**Adjusting pressure to reach a target lattice parameter a in InCu2Ag (F-43m)**

The aim is to find the pressure at which the lattice parameter a of InCu2Ag (F-43m) reaches 6.2391 Å, within 0.0060 Å, using r2SCAN calculations in the unnamed code. For now, the runs are limited to the settings 0, 2, 4, 6 and 8 GPa.

A first run at 8 GPa comes out at 6.1519 Å. At present the value is too low. Physics tells us that pressure usually shortens the lattice parameters, so 4 GPa comes next. Its result is 6.2087 Å. Next, 2 GPa is chosen as the setting nearest to 1.9 GPa, where a straight line through the last two runs meets the target. It gives 6.2403 Å. This lies within the tolerance, so the search ends here.

For reference, all runs carried out so far are collected here in the order they were made.

```
pressure (GPa)   a (Å)
8               6.1519
4               6.2087
2               6.2403
```